# Searching crystals of space group R-3m for a wanted elastic constant C33

Here we search 12 crystals of space group R-3m for one whose elastic constant C33 comes to 42.95 GPa within 10.00 GPa. Calculations with PET-MAD-S 1.6 in UPET 0.3.1 are run for one candidate at a time. We begin with what earlier calculations tell us: the mean nearest-neighbour distance of every candidate, shown in the table below.

\begin{tabular}{lr}
\hline
candidate & mean nearest-neighbour distance (Å) \\
\hline
K4ZnAs2 & 2.905 \\
Mg4GaSb & 2.747 \\
ZrNb4C2N3 & 2.208 \\
Na3Li2F5 & 2.161 \\
CuAgSn & 2.610 \\
TiNb4C2N3 & 2.185 \\
Sr3V2O8 & 1.883 \\
ZnPbS2 & 2.681 \\
Hf2Ti3C5 & 2.225 \\
NaLiCo2O4 & 1.993 \\
HfNb4C2N3 & 2.207 \\
LuAgS2 & 2.718 \\
\hline
\end{tabular}

Among crystals of space group R-3m, earlier results show that the elastic constant C33 is mostly lower when the mean nearest-neighbour distance is larger. This guided which candidate we tried.

1. First we calculate Na3Li2F5, which gives 112.22 GPa.
2. Since we are above the target, we look for a larger mean nearest-neighbour distance. For Hf2Ti3C5 it is 2.225 Å, and the result is 444.70 GPa.
3. The result for Hf2Ti3C5 moved away from the target, against the rule of thumb. So the mean nearest-neighbour distance is not all that counts, and we continue the search. We need to bring the value down, so the next crystal should have a larger mean nearest-neighbour distance. We pick K4ZnAs2 (2.905 Å) and get 42.52 GPa.

This crystal fulfils the target of 42.95 GPa. It is the one we were looking for, found after three runs.